I want the biaxial strain in the (001) plane that brings the density of BiSbTe2Se (Cm) to 6.92 g/cm³, within 0.01 g/cm³, and I find it through PET-OMat-S+D3(BJ) calculations in UPET 0.3.1. Only the following settings can be used for a run: 0, +1.5, +3 and +4.5 %.

I start at 0 %, which gives 7.13 g/cm³. So far the result has been too high. Stretching a crystal usually lowers its density, which is why I chose +1.5 % for the next run. The result was 7.03 g/cm³. The straight line through the last two results crosses the target at about +3.2 %. At the nearest setting, +3 %, I get 6.92 g/cm³. That is within the tolerance, so the search stops here.